**A worked example: screening crystals of two elements by maximum zone-centre phonon frequency without LO shift**

Among 13 crystals of two elements, we look for one whose maximum zone-centre phonon frequency without LO shift comes to 510 cm⁻¹, allowing 6 cm⁻¹ either way. We calculate the maximum zone-centre phonon frequency without LO shift with HSE12 in the unnamed plane-wave code, one crystal at a time.

The table below lists the mean atomic mass of each candidate, which is already known:

```
candidate   structure  mean atomic mass (u)
Ga2Te5           I4/m                111.06
Y2Se3           P-3m1                 82.95
Y2O3            P-3m1                 45.16
Pt4Mo            I4/m                175.25
Au5Sn             R32                183.93
TiPd             Pmma                 77.14
Ag5Sn             R32                109.68
NbRh3      Cu3Au type                100.41
PtRh           P4/nmm                149.00
Y2S3            P-3m1                 54.80
AuSn        NiAs type                157.84
PtRu           P4/nmm                148.07
AgPt           P4/nmm                151.48
```

Among crystals of two elements, a higher mean atomic mass mostly goes together with a lower maximum zone-centre phonon frequency without LO shift, as earlier results show. This gives us a useful hint for choosing the next candidate.

Our first choice is AgPt, and the calculation gives 180 cm⁻¹.

Too low, so next comes Y2O3 with a lower mean atomic mass of 45.16 u, giving 510 cm⁻¹.

The result for Y2O3, 510 cm⁻¹, meets the target of 510 cm⁻¹. The search is finished after two runs.